Selecting from crystals that contain magnesium by elastic constant C33

We search among 15 crystals that contain magnesium for one with an elastic constant C33 of 150.69 GPa within 5.00 GPa, computing one candidate at a time with PET-OMat-S in UPET. Before the search starts, we list the mean nearest-neighbour distance of each candidate from earlier calculations.

| candidate | mean nearest-neighbour distance (Å) |
|---|---|
| MgSnTeSe (R3m) | 2.92 |
| LaMgBN (P4/nmm) | 1.96 |
| SrMg2Bi2 (P-3m1) | 3.07 |
| MgSnN2 (P3m1) | 2.07 |
| Mg3ZnSe3S (R3m) | 2.47 |
| Mg2AlCuS4 (I-42m) | 2.33 |
| MgSiAs2 (P3m1) | 2.41 |
| Mg5HgTeSe5 (P3m1) | 2.63 |
| MgTiIn2N4 (P-6m2) | 2.09 |
| Y2MgSiS6 (P-6m2) | 2.46 |
| MgCd2AsP (P3m1) | 2.73 |
| MgCd4Te4Se (R3m) | 2.80 |
| Mg2ZnCdO4 (P3m1) | 2.02 |
| Mg3Cd2TeS4 (R3m) | 2.53 |
| Mg5Zn3Se7S (R3m) | 2.52 |

Among crystals that contain magnesium, a larger mean nearest-neighbour distance has mostly gone together with a lower elastic constant C33 in earlier results, and the search makes use of this.

1. We start with Y2MgSiS6. The calculation gives 64.15 GPa.
2. Too low. Next comes LaMgBN, with a smaller mean nearest-neighbour distance of 1.96 Å. We obtain 185.90 GPa.
3. A linear estimate from the last two results places the target near a mean nearest-neighbour distance of 2.10 Å. We take MgTiIn2N4, the closest remaining candidate at 2.09 Å, and obtain 165.40 GPa.
4. The result lies above the target. We move to a larger mean nearest-neighbour distance and choose Mg2AlCuS4 (2.33 Å), which yields 90.07 GPa.

We end the search after four runs with no crystal found. Applied to the values obtained, the rule that guides the search requires a mean nearest-neighbour distance between 2.09 Å and 2.33 Å. All untried candidates lie outside this window. The closest value is MgTiIn2N4's, 165.40 GPa.